# Picking a crystal by its formation energy from among crystals that contain zinc

The task: find among 12 crystals that contain zinc one whose formation energy is -1.2451 eV/atom, within 0.0900 eV/atom. I worked through the candidates one at a time with MACE-MPA-0 in MACE 0.3.16. Here is the volume per atom of each candidate, as found in earlier calculations.

```
candidate,volume per atom (Å³)
Mn5ZnIr2 (Amm2),12.89
Sc3Zn2GaO8 (R-3m),11.92
K2ZnO2 (Immm),18.20
ZrZnB2O6 (R-3),10.35
ZnCd5O6 (Amm2),15.35
Zn3CdSe4 (P-43m),25.26
ZnS (wurtzite),20.27
ZnCuO2 (P4/mmm),9.87
Zn3PbTe2Se2 (Pm),30.00
Mg2ZnCdO4 (Pmm2),10.85
Zn2PbSe3 (Immm),22.91
LaZnNiSi (Cmmm),19.10
```

In earlier results for crystals that contain zinc, a larger volume per atom is mostly paired with a higher formation energy. I used that pattern to decide which candidate to try.

The search opens with Zn2PbSe3, whose formation energy turns out to be -0.4034 eV/atom. The value is too high, so the next candidate has a smaller volume per atom: K2ZnO2, at 18.20 Å³, giving -1.2777 eV/atom. This is the crystal I was looking for, and the search ends after two runs.